We search for the biaxial strain in the (0001) plane that brings the band gap of Mg2SiGeO6 (R3) to 6.25 eV, within 0.05 eV, using HSE06@PBE calculations in GPAW 26.7.0. All structures had been relaxed with PBEsol before these calculations. Runs can be made at -2, -1, 0, +1 and +2 % and at no other settings.

At +2 %, the first run yields 5.95 eV. With the value of the first run too low at the extreme setting, the search can proceed in one direction only. It continues with 0 %, giving 6.53 eV. By linear estimate from the last two runs, the target lies at about +1.0 %. The run at +1 %, the nearest setting available, gives 6.28 eV. This lies within the tolerance, and the search is complete.